The question is at which biaxial strain in the (001) plane the density of Ga4In2As5P (Pm) reaches 4.920 g/cm³, within 0.009 g/cm³. I answer it with PBE calculations in VASP. I can run the calculations only at the following settings: 0, +0.8, +1.6 and +2.4 %.

The first run, at 0 %, gives 5.035 g/cm³. The result so far is too high. Since stretching a crystal usually lowers its density, I move to +1.6 %, which gives 4.917 g/cm³.

That meets the target of 4.920 g/cm³ within the tolerance, and the search ends after two runs. Interpolating the results, exactly 4.920 g/cm³ corresponds to about +1.559 %.